Which of the crystals of four elements has the wanted minimum direct gap

Which of 12 crystals of four elements comes to a minimum direct gap of 4.07 eV, within 0.20 eV, is found by calculating the candidates one after another with HSE06 in VASP. Here is the mean nearest-neighbour distance for each candidate, as found in earlier calculations.

| candidate | structure | mean nearest-neighbour distance (Å) |
|---|---|---|
| MgTaVO6 | Cm | 1.8052 |
| GaBAsP | Pmm2 | 2.1440 |
| Al3Ga2InP6 | P3m1 | 2.3821 |
| MgNbVO6 | Cm | 1.7965 |
| GaAgHg2Te4 | I-4 | 2.7136 |
| Cu2HgSiS4 | I-42m | 2.2409 |
| La2AlInO6 | R-3 | 2.0317 |
| Li8GeSnO8 | Amm2 | 1.8828 |
| Ga4InSb4P | I-4 | 2.5448 |
| Sc2AlInN4 | P4mm | 2.1237 |
| BaCaSnO4 | Cmc2_1 | 2.1609 |
| CuAg5As2S8 | C2 | 2.3112 |

The choice of candidates is guided by what earlier results show for crystals of four elements: a larger mean nearest-neighbour distance usually comes with a smaller minimum direct gap.

First in line is GaBAsP, with a result of 1.12 eV. Too low, so we move to a smaller mean nearest-neighbour distance. The choice is MgNbVO6, whose mean nearest-neighbour distance is 1.7965 Å, and its result is 4.17 eV. The value now falls within the accepted range around the target, so this is the crystal the search was after.